### The mean nearest-neighbour distance of Al3NiPt (P3m1) as a function of biaxial strain in the (11-20) plane, with a search for a target value

Here I determine, with PET-OMat-S calculations in UPET, the biaxial strain in the (11-20) plane at which Al3NiPt (P3m1) has a mean nearest-neighbour distance of 2.4711 Å within 0.0020 Å. I can give results for -1.5, -1, -0.5 and 0 % only, since these are the settings at which runs are possible.

I start at 0 %, which gives 2.4840 Å. Because stretching a crystal usually moves its atoms apart and the current value is too high, the next setting to try is -1 %. It gives 2.4599 Å. The last two runs, joined by a straight line, point to about -0.54 %. I take -0.5 % as the nearest setting and obtain 2.4720 Å. This falls within the tolerance, so I ended the search.